### Matching a desired electron affinity within a set of films that contain phosphorus

The question here is which of 11 films that contain phosphorus has an electron affinity of 4.08 eV, within 0.03 eV. The electron affinity is calculated one candidate at a time with PBE+D3 in SIESTA. Structural relaxation had been done separately, with PBE, prior to the calculations reported here.

For each candidate, the band gap is already known from previous calculations. The values are:

```
candidate         crystal structure    film  band gap (eV)
Al2GaP3(100)                  I-4m2   7.8 Å            1.4
AlIn4As4P(11-20)                R3m   8.6 Å            1.2
GaInAsP(11-20)                 P3m1   4.1 Å            1.9
Al3As2P(11-20)                 P3m1   8.0 Å            1.2
GaAlP2(010)                  Pmc2_1   6.7 Å            1.6
GaP(110)                zinc blende  11.7 Å            1.2
Ga5As3P2(11-20)                 R3m   6.0 Å            0.4
AlInP2(11-20)                   R3m   8.1 Å            1.5
GaIn2P3(100)                  I-4m2   4.1 Å            1.6
Al2AsP(11-20)                  P3m1  11.9 Å            1.6
InBSbP(11-20)                  P3m1   5.9 Å            0.3
```

Among films that contain phosphorus, a larger band gap has mostly gone together with a smaller electron affinity in earlier results. The search uses this as a guide.

1. A first calculation, for Al2AsP(11-20), yields 3.73 eV.
2. This is too low, so a crystal with a smaller band gap is next: Al3As2P(11-20), whose band gap is 1.2 eV. It gives 4.09 eV.

This crystal therefore meets the requirement, which completes the search.